**A search among crystals of three elements for a chosen minimum direct gap**

We search 11 crystals of three elements for a crystal whose minimum direct gap is 6.431 eV to within 0.100 eV. Each candidate is calculated separately with PBEsol, using FLEUR MaX-R8.1. The crystal structures used here had been relaxed beforehand with PBE. The table gives the known mean atomic mass of every candidate.

```
candidate  structure  mean atomic mass (u)
CaBi2O4         Cmcm                  74.6
HfTiO4         P-4m2                  48.4
Al3BN4         P-43m                  18.5
Li2ClF        P4/mmm                  17.1
ScAl5N6          R32                  22.0
ScGaN2          C2/m                  35.7
CaReH9      P6_3/mmc                  21.4
ScTaO4         P-4m2                  48.3
Y3GaO6            R3                  43.2
Al2AsP         P-4m2                  40.0
CdSiO3          R-3c                  37.7
```

The choice is guided by earlier results for crystals of three elements, in which a higher mean atomic mass mostly goes with a smaller minimum direct gap.

Starting with ScTaO4, we obtain 2.867 eV. The result lies below the target, so we pick Li2ClF, whose mean atomic mass of 17.1 u is lower. Its result is 6.420 eV. With this result inside the tolerance, the search stops here, after two runs.